Calculations with PET-MAD-S 1.6 in UPET 0.3.1 are used to find a pressure for ZnHgS2 (P6_3mc). At that setting, the lattice parameter c should equal 26.120 Å within 0.020 Å. Runs are possible at 0, 1.5, 3 and 4.5 GPa, and at no other setting.

At 0 GPa, the starting point, the value is 26.459 Å. So far the result is too high. It is known that pressure usually shortens the lattice parameters. The search therefore moves to 1.5 GPa. The value there is 26.325 Å. The step was in the right direction but too small. The next setting is 3 GPa. There the value is 26.213 Å. On a linear estimate, the target lies at about 4.2 GPa. The nearest setting we can use is 4.5 GPa. There the value is 26.118 Å. The target of 26.120 Å is thus met. The search required four runs.